Among 13 crystals of space group Cm, I look for one whose volume per atom is 32.0 Å³ within 0.7 Å³. Each candidate gets its own MACE-MPA-0+D3(BJ) calculation in MACE.

The mean atomic mass of all candidates is known beforehand. It is given in the following table.

\begin{tabular}{lr}
\hline
candidate & mean atomic mass (u) \\
\hline
In3Sb3Te5SeS3 & 101.5 \\
Zn3Cd5S8 & 63.4 \\
AlInS3 & 47.6 \\
MgSn5O6 & 59.5 \\
In6Te3Se2S & 105.1 \\
Al2GaAs2P & 50.8 \\
MnCdTe2 & 105.6 \\
Mg2Cd6TeSe4S3 & 78.9 \\
Mn2CuBiSe4 & 87.3 \\
W2Mo2SeS7 & 71.9 \\
Zr3HfO8 & 48.3 \\
Zr3Hf3S2N6O & 64.9 \\
Cd6Te5Se & 116.0 \\
\hline
\end{tabular}

The choice follows what earlier results show for crystals of space group Cm, namely that the volume per atom tends to rise with the mean atomic mass. The first candidate is MnCdTe2, with a volume per atom of 33.3 Å³. That is too high, so I take a crystal with a lower mean atomic mass next: In3Sb3Te5SeS3, whose mean atomic mass is 101.5 u. It gives 27.8 Å³. Too low, so I move to a higher mean atomic mass and pick In6Te3Se2S (105.1 u). The result is 32.1 Å³. So the answer is In6Te3Se2S, with 32.1 Å³, reached after three runs.